**Searching crystals of three elements for a crystal with a target minimum direct gap**

I wanted to find which of 10 crystals of three elements has a minimum direct gap of 1.54 eV, within 0.09 eV, calculating the minimum direct gap for one candidate at a time with WC in GPAW 26.7.0. The table below gives the mean nearest-neighbour distance of each candidate, taken from earlier calculations.

```
candidate	mean nearest-neighbour distance (Å)
TiInAu (half-Heusler)	2.709
Al2InSb3 (P3m1)	2.681
ScBO3 (R-3c)	1.529
Cd2TeSe (P-4m2)	2.688
SrAsH (R3m)	1.955
GaAlN2 (P-4m2)	1.918
Zn3SeS2 (I-4m2)	2.344
Sc5InN6 (P2/m)	2.224
ZnGeP2 (I-42d)	2.341
LaLuO3 (P-6m2)	2.290
```

For crystals of three elements, earlier results show that a larger mean nearest-neighbour distance mostly goes with a smaller minimum direct gap, and I choose the next candidate on that basis.

I began with GaAlN2, whose minimum direct gap I calculated as 2.67 eV. To bring the value down, I picked Sc5InN6, with a larger mean nearest-neighbour distance (2.224 Å), and got 0.47 eV. The two latest results, joined by a straight line, point to a mean nearest-neighbour distance of roughly 2.075 Å. I chose SrAsH, whose mean nearest-neighbour distance of 1.955 Å is closest, and got 1.53 eV. This is the crystal the search was meant to find, and no further candidates need checking.